We calculate the density of SrF2 (fluorite) with r2SCAN in VASP at several values of the pressure until it equals 4.530 g/cm³ within 0.020 g/cm³. Only the settings 0, 2, 4, 6 and 8 GPa are available for runs.

At 0 GPa: 4.284 g/cm³.

Value too low. Since pressure raises the density, next: 2 GPa, giving 4.393 g/cm³.

The last two runs, joined by a straight line, point to about 4.5 GPa. At 4 GPa, the closest available, the result is 4.491 g/cm³.

Going on in the same direction, the run at 6 GPa gives 4.584 g/cm³.

The search ends without a match. The results for 4 GPa and 6 GPa enclose 4.530 g/cm³, yet both miss the tolerance, 4 GPa being closer with 4.491 g/cm³. A straight line gives about 4.8 GPa.